### Finding the strain along [111] under uniaxial stress that gives LiCl (rock salt) a chosen uniaxial stress

For LiCl (rock salt), we look for the strain along [111] under uniaxial stress at which the uniaxial stress equals -0.680 GPa within 0.100 GPa. Each run uses r2SCAN in VASP. Our calculations admit no settings other than -2, -1, +1 and +2 %.

We begin at +1 % and obtain 0.538 GPa. The value so far is too high. Since more stretching needs more tensile stress, the next run moves to -1 %, which gives -0.645 GPa. The value falls within the tolerance, which concludes the search.